This section looks for the pressure that gives Al3InAs4 (P-43m) a minimum optical phonon frequency of 50 cm⁻¹, within 1 cm⁻¹. All runs use PBEsol in the unnamed code. Calculations are available only at 0, 1.5, 3 and 6 GPa.

The starting point is 0 GPa. There the value is 66 cm⁻¹. A value that is too high came from the first run. That run used a setting at the end of the range. The remaining candidates all lie on one side. 3 GPa comes next. The result is 59 cm⁻¹. A straight line through the last two runs reaches the target at about 6.9 GPa. The nearest available setting is 6 GPa. It gives 51 cm⁻¹. This is within the tolerance. The search ends here.

The runs described above are listed below in the order in which they were made.

```
pressure (GPa)  min. optical phonon at Γ (cm⁻¹)
0                                            66
3                                            59
6                                            51
```